The question was which of 12 point defects in crystals that contain barium has a defect formation energy of 5.0 eV, within 0.3 eV. I calculated the defect formation energy one candidate at a time with MACE-MPA-0 in MACE 0.3.16.

Earlier calculations already give the outward shift of the neighbours of every candidate, listed below.

```
candidate	crystal structure	defect	mean outward shift of neighbours (Å)
BaNb2PbO6	P4/mmm	O vacancy (2-fold site), cell of 39 atoms	-0.003
Ba2LaTaO6	R-3	O vacancy, cell of 39 atoms	0.200
Ba2MgReO6	Fm-3m	O vacancy, cell of 29 atoms	0.120
Ba2HfTiO6	Amm2	O vacancy (next to 1 Ti), cell of 29 atoms	0.368
BaTiO3	P6_3/mmc	O vacancy (site 2 of 2), cell of 29 atoms	0.165
Ba2NbGaO6	P4/mmm	Nb-on-Ga antisite, cell of 40 atoms	-0.048
BaAl4PbTe8	P422	Al vacancy (site 1 of 2), cell of 27 atoms	0.181
Ba3Sn2PbO9	P-3m1	Sn vacancy, cell of 29 atoms	0.136
Ba2LiOsO6	Fm-3m	Li-on-Os antisite, cell of 40 atoms	0.172
BaAl9FeNi	P-6m2	Fe-on-Al antisite (next to 8 Al and 2 Fe), cell of 24 atoms	-0.042
BaAl9Fe2	P6/mmm	Fe vacancy, cell of 23 atoms	-0.005
BaZnSnSb2	Cmc2_1	Sn-on-Zn antisite, cell of 30 atoms	0.150
```

To choose, I relied on what earlier results show for point defects in crystals that contain barium: where the outward shift of the neighbours is larger, the defect formation energy is mostly higher too. The first candidate was the Sn vacancy in Ba3Sn2PbO9, and its defect formation energy came out as 9.7 eV. Since the result was too high, I moved to a crystal with a smaller outward shift of the neighbours, the Fe-on-Al antisite in BaAl9FeNi (−0.042 Å), and got 0.9 eV. Drawing a straight line through the last two points suggests an outward shift of the neighbours of roughly 0.041 Å. The closest remaining candidate is the O vacancy in BaNb2PbO6, at −0.003 Å, which gave 3.9 eV. Since the result was too low, I moved to a crystal with a larger outward shift of the neighbours, the O vacancy in Ba2MgReO6 (0.120 Å), and got 5.0 eV. Since this is within the tolerance, this crystal is the answer, found after four runs.